Among 10 crystals of two elements, a crystal with a density of 2.52 g/cm³ within 0.30 g/cm³ is sought. The density is obtained for one candidate after another from PBE calculations in the unnamed plane-wave code. For all candidates, the mean atomic mass is available in advance, as given in the following table.

| candidate | structure | mean atomic mass (u) |
|---|---|---|
| GaP | Cm | 50 |
| KH3 | Cmm2 | 11 |
| Zn3F | P4/mmm | 54 |
| Mg3O2 | R32 | 21 |
| TaAl4 | Im-3m | 58 |
| Hf4C | P4/mmm | 145 |
| Li2Cd | Fd-3m | 42 |
| NaCd | rock salt | 68 |
| ZnBi3 | P6_3/mmc | 173 |
| VGe3 | P6/mmm | 67 |

Previous results for crystals of two elements suggest that a higher mean atomic mass is mostly accompanied by a higher density. The next candidate is chosen on this basis. A first calculation, for Hf4C, gives 12.34 g/cm³. The result lies above the target, so KH3 is taken next because of its lower mean atomic mass of 11 u. It gives 1.11 g/cm³. From a straight line through the previous two results, the target should lie at a mean atomic mass of about 28 u. The nearest remaining crystal, Mg3O2 at 21 u, gives 1.44 g/cm³. A linear estimate from the last two results places the target near a mean atomic mass of 54 u. The closest remaining candidate is Zn3F, at 54 u. Its result is 5.66 g/cm³. A straight line through the last two results puts the target at a mean atomic mass of about 29 u. Of the remaining candidates, Li2Cd comes nearest (42 u), and it gives 3.28 g/cm³. The search is closed without a match. Based on the results obtained and the rule used to guide the search, the desired crystal should have a mean atomic mass between 21 u and 42 u, but none of the remaining candidates falls in that range. The closest result was that of Li2Cd, at 3.28 g/cm³.